### Tuning the change in volume per atom of AlCdSbS4 (I-4) by pressure

Aim: to find the pressure at which the change in volume per atom of AlCdSbS4 (I-4) reaches -11.746 %, within 0.500 %. Method: PBEsol calculations in GPAW. Calculations can be carried out at the following settings only: 1.5, 3, 4.5 and 6 GPa.

An initial run at 3 GPa returns -8.391 %. Above target, direction unknown. Second run at 4.5 GPa: -11.976 %.

This meets the target of -11.746 % within the tolerance, and the search stops here. Interpolated between neighbouring runs, exactly -11.746 % falls at about 4.40 GPa.